**Matching a target volume per atom within a set of crystals that contain gallium**

We search 16 crystals that contain gallium for a crystal with a volume per atom of 16.60 Å³, accepting deviations up to 0.80 Å³. Each candidate is calculated separately with CHGNet 0.3.0 in the chgnet package.

The candidates are listed below together with their mean atomic mass, which is known beforehand.

```json
[
  {"candidate": "GaAlSb2", "structure": "Pm", "mean atomic mass (u)": 85.1},
  {"candidate": "Al3Ga4InSb8", "structure": "R3m", "mean atomic mass (u)": 90.5},
  {"candidate": "Ga2O3", "structure": "C2/m", "mean atomic mass (u)": 37.5},
  {"candidate": "Ga2GeTe4", "structure": "I-4m2", "mean atomic mass (u)": 103.2},
  {"candidate": "GaAlN2", "structure": "Cm", "mean atomic mass (u)": 31.2},
  {"candidate": "Al2GaN3", "structure": "P3m1", "mean atomic mass (u)": 27.6},
  {"candidate": "GaInSb2", "structure": "P-4m2", "mean atomic mass (u)": 107.0},
  {"candidate": "Sr2VGaO6", "structure": "Fm-3m", "mean atomic mass (u)": 39.2},
  {"candidate": "GaInCu2W4O16", "structure": "C2", "mean atomic mass (u)": 54.3},
  {"candidate": "Ga2SbAs", "structure": "R3m", "mean atomic mass (u)": 84.0},
  {"candidate": "Al2GaP3", "structure": "Cm", "mean atomic mass (u)": 36.1},
  {"candidate": "InGaZnO4", "structure": "R3m", "mean atomic mass (u)": 44.8},
  {"candidate": "SrGa2Se4", "structure": "Cccm", "mean atomic mass (u)": 77.6},
  {"candidate": "MgAl2Ga2CdO8", "structure": "Imm2", "mean atomic mass (u)": 32.7},
  {"candidate": "K2GaAgF6", "structure": "Fm-3m", "mean atomic mass (u)": 37.0},
  {"candidate": "AlGaW4C2", "structure": "P-6m2", "mean atomic mass (u)": 107.0}
]
```

Among crystals that contain gallium, a higher mean atomic mass has in earlier results mostly gone together with a larger volume per atom. The search uses this to decide which candidate to try. As the first candidate we take SrGa2Se4. Its volume per atom comes out at 28.37 Å³. Since the result lies above the target, we turn to a crystal with a lower mean atomic mass, namely K2GaAgF6 at 37.0 u. It gives 16.35 Å³. That agrees with the target of 16.60 Å³ closely enough, so this is the crystal in question, and the search stops.